The task is to find out at which biaxial strain in the (0001) plane the band gap of MoSeS (P6_3mc) equals 0.718 eV, within 0.007 eV, using calculations with LDA in SIESTA 5.4.2. The crystal structures themselves come from an earlier relaxation with rev-vdW-DF2, a separate method. For this question, the runs are limited to -1, 0, +1 and +2 %. Other settings cannot be computed here.

Our first run is at +2 %. It gives 0.638 eV. Here is what we know so far: the first run used the end of the range, and its value is too low. The remaining settings all lie on one side of it. Trying +1 % next, we get 0.713 eV. That is close enough to the target of 0.718 eV, so the search stops here after two runs.